Task: find which of 12 films with (100) faces that contain nickel has a maximum atomic spin moment of 4.110 μB, within 0.100 μB. The maximum atomic spin moment is calculated for one candidate at a time, with PBE in SIESTA. The table lists the density of states near the Fermi level for each candidate, from earlier calculations.

```
candidate       crystal structure                     film  DOS within 0.2 eV of the Fermi level (states/eV per atom)
Ni3Pd(100)                   Pmmn                    8.4 Å                                                        2.0
FeNi2(100)                 I4/mmm                    6.3 Å                                                        1.0
CoNi3PtRu(100)                  –  13 Å, Ru at the surface                                                        1.4
NiPd(100)                    C2/m                    4.3 Å                                                        1.8
MnGaNi2(100)               I4/mmm                    5.7 Å                                                        0.7
AlCoNi3Pt(100)                  –  13 Å, Al at the surface                                                        1.1
VNi4Si2Ge(100)                  –    9 Å, V at the surface                                                        0.7
FeNi(100)                  P4/nmm                    7.5 Å                                                        1.1
Ni3Cu(100)                 I4/mmm                    7.1 Å                                                        1.5
Fe2CoNi3(100)                  C2                    8.1 Å                                                        1.0
FeNiPt(100)                  Imm2                    5.4 Å                                                        1.1
Ni4Pt3(100)                  C2/m                   10.7 Å                                                        1.7
```

For films with (100) faces that contain nickel, earlier results show a trend: those with a higher density of states near the Fermi level mostly have a smaller maximum atomic spin moment. The search uses this.

First candidate: Ni4Pt3(100). Its maximum atomic spin moment is 0.862 μB.

Too low, so we look for a lower density of states near the Fermi level. MnGaNi2(100) has 0.7 states/eV per atom. It gives 4.061 μB.

That matches the target of 4.110 μB. This is the crystal sought.